Which biaxial strain in the (0001) plane brings the volume per atom of AlGa2As3 (P3m1) to 23.75 Å³? We accept anything within 0.08 Å³. To find out, we run PBEsol in SIESTA 5.4.2. There are runs at -1.5, 0, +1.5 and +3 %. Those are the only settings we can use.

We start at 0 %. The result is 23.23 Å³. The value came out too low. What we know is that stretching a crystal usually gives it more volume. So +1.5 % is the sensible next step. It gives 23.76 Å³. That result falls inside the tolerance. The search ends here, with two runs in total.